I wanted to find which of 11 crystals that contain tantalum has a volume per atom of 14.5 Å³, within 0.2 Å³, calculating the volume per atom for one candidate at a time with r2SCAN in VASP. The table below lists the mean atomic mass of each candidate, which was already known.

```
candidate  structure  mean atomic mass (u)
Na2TaO3         C2/m                  45.8
TaP         wurtzite                 106.0
TaNbW2          P2/m                 160.4
KLiTa2O6          R3                  50.4
Ta2O5           Pmmn                  63.1
YTaSiGeO8      I-4m2                  41.5
Hf3Ta3C2N         P3                 124.0
TaNbGa6       P4/mmm                  86.5
Ta6RhIr         Pm-3                 172.6
Ta6CN2         P-31c                 125.1
Ta5W3           P2/m                 182.0
```

For crystals that contain tantalum, earlier results show that a higher mean atomic mass mostly goes with a larger volume per atom, and I choose the next candidate on that basis.

My first calculation was for Ta6RhIr. It gave 17.0 Å³. To bring the value down, I picked Hf3Ta3C2N, with a lower mean atomic mass (124.0 u), and got 14.6 Å³. With this result inside the tolerance, I have found the crystal, after two runs.